The aim was to find the biaxial strain in the (001) plane at which the mean nearest-neighbour distance of Si3GeC2 (Cm) reached 1.9805 Å, within 0.0009 Å. This was determined by calculations with PET-MAD-S 1.6 in UPET 0.3.1. Runs were possible only at the following settings: -2.4, -1.6, -0.8 and 0 %.

Starting at -1.6 %, the calculation gave a value of 1.9677 Å. The current value was too low, and because stretching a crystal usually moves its atoms apart, the search turned to the side this implied. At -0.8 % the result was 1.9737 Å.

The last two results, joined by a straight line, pointed to roughly +0.11 %. Since 0 % was the nearest available setting, the run was made there, giving 1.9808 Å. This value satisfied the tolerance set for the target, and the search finished after three runs in total.